The aim is to find which of 14 crystals that contain platinum has a Fermi velocity of 2.9 ×10⁵ m/s, to within 0.2 ×10⁵ m/s. The Fermi velocity is calculated for one candidate at a time with AM05 in VASP 6.6.1. Note on method: the structures were relaxed with PBEsol ahead of, and independently of, the calculations reported here. For each candidate, the mean atomic mass is available in advance, as follows.

```
candidate   structure  mean atomic mass (u)
ScPt2W           Amm2                   155
PdPt3            Cmmm                   173
Mn2PdPt         F-43m                   103
AgAuPt2          P2/m                   174
Mn2CuPt         F-43m                    92
GaPt3      Cu3Au type                   164
ScTiPt2          Amm2                   121
AuPt           P4/mmm                   196
Mn2PtMo         F-43m                   100
NiPtTe2           R3m                   127
ScTaPt2          Amm2                   154
ScNbPt2          Amm2                   132
ScVPt2           Amm2                   122
Mn2FePt         F-43m                    90
```

Among crystals that contain platinum, a higher mean atomic mass has mostly gone with a higher Fermi velocity in earlier results. This trend is used to choose which candidate to try. Starting with ScTiPt2 gives a Fermi velocity of 3.2 ×10⁵ m/s. The result lies above the target. The next choice, Mn2PdPt, has a lower mean atomic mass of 103 u and gives 3.0 ×10⁵ m/s. This crystal is therefore the one being looked for.